# Screening of crystals that contain selenium for Fermi velocity

The aim is to find, among 13 crystals that contain selenium, one with a Fermi velocity of 4.87 ×10⁵ m/s to within 0.20 ×10⁵ m/s. Candidates are calculated one after another using PBE in FLEUR. Structural relaxation preceded the calculations and was carried out with r2SCAN.

Listed below is the mean atomic mass of each candidate, known before the search.

```
candidate,structure,mean atomic mass (u)
ZnSe,rock salt,72
InAuTeSe,R3m,130
ZnSnSeS,P4/mmm,74
HgAsSe2,R-3m,108
AuBiTeSe,R3m,153
TiSe,WC type,63
AgSbSe2,P4/mmm,97
TlSe,P6_3/mmc,142
LiAsSe2,P4/mmm,60
TlSe,rock salt,142
ZnPbSe2,P4mm,108
ZrSe2,fluorite,83
ZnPbSeS,P4/mmm,96
```

For crystals that contain selenium, earlier results indicate that the Fermi velocity is mostly higher where the mean atomic mass is higher. This trend guides the choice.

1. The first candidate is ZnSnSeS, with a calculated Fermi velocity of 8.23 ×10⁵ m/s.
2. This is too high, so a crystal with a lower mean atomic mass comes next: LiAsSe2, whose mean atomic mass is 60 u. It gives 3.49 ×10⁵ m/s.
3. From a straight line through the two latest points, a mean atomic mass of about 64 u is expected to meet the target. Next comes TiSe, whose mean atomic mass of 63 u is the closest available, with a result of 2.33 ×10⁵ m/s.
4. The result for TiSe moved away from the target, against the rule of thumb, so the mean atomic mass is not all that determines the outcome. The search continues. A higher mean atomic mass is needed after this low result, and ZnSe, at 72 u, is calculated next, giving 4.84 ×10⁵ m/s.

The result matches the target of 4.87 ×10⁵ m/s within the tolerance, so this is the crystal that was looked for.